Which biaxial strain in the (100) plane brings the volume per atom of GaIn3S4 (Cm) to 25.7 Å³, within 0.1 Å³? Calculations with r2SCAN+D3(BJ) in VASP can answer this. It should be said that the calculations are restricted to -2, -1, 0, +1 and +2 %.

At 0 %, the calculation gives 25.1 Å³. At this point the result is too low. It is known that stretching a crystal usually gives it more volume, so the search moves to +2 %. This gives 25.8 Å³. With the result inside the tolerance, the search stops at this point.